### A search among crystals that contain titanium for a given formation energy

We look for a crystal among 9 crystals that contain titanium whose formation energy is -1.5267 eV/atom, to within 0.0400 eV/atom. Each candidate is calculated in turn with PET-MAD-S 1.6, using UPET 0.3.1.

For each candidate, the volume per atom is already known from previous calculations. The values are:

```
candidate,volume per atom (Å³)
TiTlCuN2 (P-4m2),16.451
TiRuMo2N2 (Imm2),11.740
Ti3AlN (Pm-3m),13.971
ZrTi7N4 (Amm2),12.772
TiSeSN2 (I-4m2),14.386
TiSe (Pnma),17.508
Zr3Ti5Si8 (Pm),15.938
TiNbCN (C2/m),10.520
Ti2TaNbN4 (Cmmm),10.155
```

The choice of candidates is guided by earlier results for crystals that contain titanium, in which a larger volume per atom mostly came with a higher formation energy.

The search begins with TiRuMo2N2. Its calculated formation energy is -0.5480 eV/atom.

To bring the value down, we go to a smaller volume per atom. The candidate Ti2TaNbN4, at 10.155 Å³, gives -1.5469 eV/atom.

Since this is within the tolerance of the target, no further crystals need to be examined.